## Finding the biaxial strain in the (010) plane that gives KZr2BiO6 (C2/m) a chosen band gap

Calculations with r2SCAN in the unnamed plane-wave code are used to find out at which biaxial strain in the (010) plane the band gap of KZr2BiO6 (C2/m) equals 3.22 eV, within 0.01 eV. Only the following settings are available for runs: -0.75, 0, +0.75 and +1.5 %.

A first calculation at +0.75 % yields 3.27 eV. We are above the target and do not yet know in which direction the value falls, so a second run is made at 0 %. It yields 3.33 eV. The linear estimate from the last two runs is about +1.37 %. The nearest setting we can use is +1.5 %, and it yields 3.22 eV. The value falls within the tolerance, so no further runs are needed. In all, the search took three runs.